BaAlGeH (P3m1): setting the volume per atom by pressure

At which pressure does the volume per atom of BaAlGeH (P3m1) reach 18.29 Å³, within 0.10 Å³? Calculations with PBE+D3(BJ) in VASP answer this. Runs are possible only at 0, 2, 4 and 8 GPa.

A first calculation at 0 GPa returns 20.88 Å³. Next is 4 GPa, chosen because pressure lowers the volume per atom and the value so far is too high. It gives 19.38 Å³. From the last two results, a straight line suggests roughly 6.9 GPa. The nearest choice is 8 GPa, which gives 18.25 Å³. This falls within the tolerance, so the search for 18.29 Å³ ends with three runs.